## The effective electron mass of crystals that contain hafnium: finding a match to a target

With HSE06 in VASP 6.6.1, the effective electron mass of 10 crystals that contain hafnium is calculated in turn to find one within 0.1 mₑ of 0.7 mₑ.

Known values of band gap from earlier calculations:

```
candidate              band gap (eV)
HfIrAs (half-Heusler)            0.4
Sr2HfTiO6 (I4/m)                 4.3
ZrHf2TiO8 (C2/m)                 4.2
HfSe2 (Pca2_1)                   1.5
HfIrSb (half-Heusler)            1.8
HfSiO4 (I4_1/amd)                7.2
HfO2 (P2_1/c)                    5.6
Zr2HfSiC4 (P3m1)                 1.4
HfO2 (Pca2_1)                    6.0
HfS2 (Pca2_1)                    2.0
```

Among crystals that contain hafnium, a larger band gap mostly goes with a larger effective electron mass, according to earlier results. The search uses this.

The search starts with HfO2 (Pca2_1): 1.7 mₑ.

The value is too high, so ZrHf2TiO8 is tried next for its smaller band gap of 4.2 eV. It gives 1.1 mₑ.

This is above the target. A candidate with a smaller band gap should help, and HfS2 has one, at 2.0 eV. Its result is 0.8 mₑ.

That meets the target of 0.7 mₑ, and the search stops after three runs.